We sought the biaxial strain in the (100) plane at which the volume per atom of SiGeO4 (Cc) reaches 15.14 Å³, within 0.05 Å³, using rigid-ion Morse calculations in LAMMPS 22 Jul 2025. Runs can be carried out only at -1, 0, +1 and +2 %, with no intermediate settings.

Starting at +1 %, we obtain 15.50 Å³. So far the value is too high. It is known that stretching a crystal usually gives it more volume, and the search therefore continues with −1 %, for which we obtain 14.80 Å³.

A straight line through the last two runs reaches the target at about 0.0 %. The nearest available setting is 0 %, which gives 15.13 Å³. With this result inside the tolerance, the search stops, having taken three runs in total.